**The volume per atom of crystals of three elements and selection of a candidate with the target value**

Among 10 crystals of three elements, the one with a volume per atom of 13.54 Å³, within 0.60 Å³, was sought. The volume per atom was calculated for one candidate at a time at the r2SCAN level with VASP 6.6.1.

The following table gives the known mean atomic mass for each candidate.

```
candidate  structure  mean atomic mass (u)
CaCuPt4         Cmmm                 147.3
PtGe2Te3        Immm                 120.5
CoNi2Si6      I4/mmm                  38.3
RbCoF3        P4/mmm                  40.3
Sb3As5Te6         Pm                 107.5
In5BN6            R3                  55.7
Ti2SiC      P6_3/mmc                  34.0
Nb4CN3         Pm-3m                  53.2
Ge5Sn2Pb         R3m                 101.0
Zr3Ge3N8          R3                  43.1
```

The choice of the next candidate was based on earlier results for crystals of three elements, according to which a higher mean atomic mass is mostly accompanied by a larger volume per atom. A value of 29.38 Å³ was obtained for the first candidate, Sb3As5Te6. The result lay above the target. Accordingly, a candidate with a lower mean atomic mass was selected, namely Ti2SiC (34.0 u), which gave 12.89 Å³. A straight line through the last two results put the target at a mean atomic mass of about 36.9 u. Of the candidates left, CoNi2Si6 came nearest, at 38.3 u, and gave 12.70 Å³. The value for CoNi2Si6 runs against the assumed trend and lies further from the target, which shows that more than the mean atomic mass is involved. Further candidates were considered. As the value was too low, RbCoF3 was taken next because of its higher mean atomic mass of 40.3 u. A value of 13.73 Å³ was obtained. Since this result lies within the tolerance, the search was concluded with this crystal.